Using the unnamed code with PBE+D3(BJ), I determine at which share of In replaced by Al the lattice parameter a of GaIn3TeSe3 (Cm) is 16.71 Å, to within 0.01 Å. The set of settings I can compute is fixed to 0, 33.3, 66.7 and 100 %, and no other setting can be checked.

At 66.7 %, the first calculation yields 16.64 Å. The result falls short of the target. To see which way to move, I make a second run at 0 %, which gives 16.78 Å. The linear estimate from the last two runs is about 33 %. The closest setting is 33.3 %. It gives 16.71 Å. That meets the target of 16.71 Å within the tolerance, and the search ends after three runs.

All runs described so far are summarized below in the order in which I carried them out.

```
share replaced (%)  a (Å)
66.7                16.64
0                   16.78
33.3                16.71
```